**Determination of the biaxial strain in the (11-20) plane at which KNbO3 (R3m) attains a target density**

It was to be determined at which biaxial strain in the (11-20) plane the density of KNbO3 (R3m) comes to 4.53 g/cm³ within 0.01 g/cm³. Calculations were performed with the unnamed plane-wave code at the PBEsol level. For this search, computations are limited to the settings -2, -1, 0, +1 and +2 %.

At 0 %, a value of 4.65 g/cm³ was obtained in the first run. A value that is too high has been obtained up to this point. Since stretching a crystal usually lowers its density, the setting +2 % is selected next, and the result is 4.53 g/cm³. The tolerance is met, and the search is concluded with two runs in total.